# Band gap of LiMnO2 (Fddd) as a function of biaxial strain in the (001) plane

At which biaxial strain in the (001) plane does the band gap of LiMnO2 (Fddd) reach 1.215 eV, within 0.005 eV? Calculations with RPBE in SIESTA 5.4.2 answer this. These calculations start from structures already relaxed with PBEsol. The settings available for runs are -2.25, -1.5, -0.75 and 0 %, and no others.

First run: at 0 %, the value is 1.184 eV.

The first run at an extreme setting gave a value that was too low. This leaves settings on one side only. We therefore try -0.75 %. The result is 1.217 eV. The result lies within the tolerance. No further runs are needed.